# The shear modulus of crystals of space group R-3m and the choice of a suitable crystal

From 12 crystals of space group R-3m, a crystal is to be identified whose shear modulus is 23.1 GPa, within 0.6 GPa. The shear modulus is obtained one candidate at a time from rev-vdW-DF2 calculations in VASP.

For each candidate, the formation energy has already been calculated. The values are as follows.

```
candidate  formation energy (eV/atom)
MgCl2                         −2.0668
Sb4Se3                        −0.1933
SnPbI4                        −0.8819
NiCl2                         −0.7609
La2GeI2                       −1.4890
SnPbCl4                       −1.1948
P2Te2Se                        0.0899
CaCl2                         −2.5881
CoCl2                         −0.6836
AlSiTe                        −0.2479
FeCl2                         −0.8427
La2GeBr2                      −1.6827
```

Earlier results for crystals of space group R-3m show that those with a higher formation energy mostly have a higher shear modulus. This guides the choice of candidates. The search begins with CaCl2. Its shear modulus is calculated to be 10.6 GPa. As the value falls short of the target, the next candidate should have a higher formation energy. This is SnPbI4, at −0.8819 eV/atom, which gives 7.0 GPa. The value for SnPbI4 departs from the target, contrary to expectation from the formation energy. Other factors evidently play a part. The search proceeds. As the value falls short of the target, the next candidate should have a higher formation energy. This is P2Te2Se, at 0.0899 eV/atom, which gives 26.9 GPa. The last two results suggest, by a linear estimate, a formation energy of about −0.0957 eV/atom. Sb4Se3 is closest among those left, at −0.1933 eV/atom. It yields 23.2 GPa. The result matches the target of 23.1 GPa within the tolerance, so this crystal is the one looked for, found after four runs.